Sifting through sheets that contain antimony in pursuit of a given interlayer binding energy

Which of 9 sheets that contain antimony has an interlayer binding energy of 0.34 J/m², to within 0.01 J/m²? To find out, the interlayer binding energy is calculated for one candidate at a time with PET-MAD-S 1.6+D3(BJ) in UPET.

The layer spacing of every candidate is known from earlier calculations and is listed here.

```
candidate                              form  layer spacing (Å)
ScSbTeSe2           turned 180°, Te over Se            10.4618
BiSbTeSe2           turned 180°, Se over Se            10.8174
ScSbTe3    turned 180°, Te over a deeper Te            10.3584
BiSbTe2Se           turned 180°, Te over Se            10.2992
BiSbS3               turned 180°, S over Bi             9.2495
SbAsTeSe2              parallel, Se over Se            10.4936
BiSbTe3    turned 180°, Te over a deeper Te            10.6339
GaSbSe2S            turned 180°, Se over Sb             9.2105
Sb2TeSe2               parallel, Se over Se             9.8517
```

Among sheets that contain antimony, a larger layer spacing has usually gone together with a lower interlayer binding energy. That pattern steers the search. The first candidate is BiSbTeSe2, with an interlayer binding energy of 0.18 J/m². The result falls short, pointing to a crystal with a smaller layer spacing. We take Sb2TeSe2, at 9.8517 Å, and obtain 0.36 J/m². Since the value is above the target, a crystal with a larger layer spacing comes next. BiSbTe2Se, whose layer spacing is 10.2992 Å, yields 0.33 J/m². With that result, the search has found its crystal, after three runs.